### Target mean nearest-neighbour distance in crystals that contain scandium

We search 9 crystals that contain scandium for a mean nearest-neighbour distance of 2.94 Å, within 0.03 Å. One candidate is calculated at a time, with PET-OMat-S in UPET.

Each candidate's mean atomic mass is already known. It is listed below.

| candidate | mean atomic mass (u) |
|---|---|
| ScNbGe4 (I422) | 71 |
| La3ScAg4 (Im-3m) | 112 |
| ScTaO4 (P-4m2) | 48 |
| ScInAg2 (Heusler) | 94 |
| Sc2AlGa2N5 (I4mm) | 33 |
| ScGaIn3N5 (R3m) | 53 |
| YSc2Al3N6 (C2/m) | 29 |
| Sc2Au2GeSn (P-4m2) | 113 |
| MgSc4ZnO8 (F-43m) | 28 |

Earlier results for crystals that contain scandium show that those with a higher mean atomic mass mostly have a larger mean nearest-neighbour distance. This guides the choice.

First we calculate La3ScAg4. The mean nearest-neighbour distance is 3.24 Å. The result is above the target. Next is ScInAg2, whose mean atomic mass is lower, at 94 u. It gives 2.94 Å. This is the one that was looked for. The search stops after two runs.